### Which of the crystals that contain oxygen has the wanted degree of spin polarisation near the Fermi level

This search runs through 10 crystals that contain oxygen, one calculation at a time, until one has a degree of spin polarisation near the Fermi level of 99.79 %, within 3.00 %. All calculations use WC in SIESTA 5.4.2. The crystal structures used here had been relaxed beforehand with a different method, PBE. The mean atomic mass of every candidate is already known and is listed in the table below.

| candidate | structure | mean atomic mass (u) |
|---|---|---|
| SrRu2PbO6 | I-42m | 59 |
| LaCoPO | P4/nmm | 61 |
| TiVO4 | I-4m2 | 27 |
| SrHfFe2O6 | R32 | 47 |
| LaFeSO2 | P4/mmm | 52 |
| La2VRuO6 | P4/mmm | 53 |
| ZrTiNbO6 | P3m1 | 36 |
| BaHfFe2O6 | R32 | 52 |
| CdCuC2O6 | R-3 | 30 |
| TiTaO4 | Cmmm | 49 |

Earlier results for crystals that contain oxygen show that those with a higher mean atomic mass mostly have a lower degree of spin polarisation near the Fermi level. This trend guides the choice among the candidates.

Starting with BaHfFe2O6, we find a degree of spin polarisation near the Fermi level of 51.87 %. Since the value falls short, the search moves to ZrTiNbO6, whose mean atomic mass of 36 u is lower. It gives 96.81 %. This is close enough to the target of 99.79 %, so this crystal is the one the search was looking for, found after two runs.